Finding the share of Cu replaced by Pd that gives CuRh (WC type) a target lattice parameter a

The task is to find the share of Cu replaced by Pd at which CuRh (WC type) has a lattice parameter a of 2.6853 Å, to within 0.0040 Å. The calculations use PBE in GPAW. Only 0, 33.3, 66.7 and 100 % can be chosen as settings for a run.

The starting run at 0 % comes out at 2.6713 Å. The first run used a setting at one end of the range, and its value came out too low. That leaves only settings on one side, so the next run uses 66.7 %, which gives 2.7169 Å. From the last two runs, a straight line suggests 20 %. We take the nearest available setting, 33.3 %, and obtain 2.6861 Å. That is close enough. The setting we were looking for is 33.3 %, with 2.6861 Å, found in three runs.

Here are the runs from this section once more, in the order in which they were done.

| share replaced (%) | a (Å) |
|---|---|
| 0 | 2.6713 |
| 66.7 | 2.7169 |
| 33.3 | 2.6861 |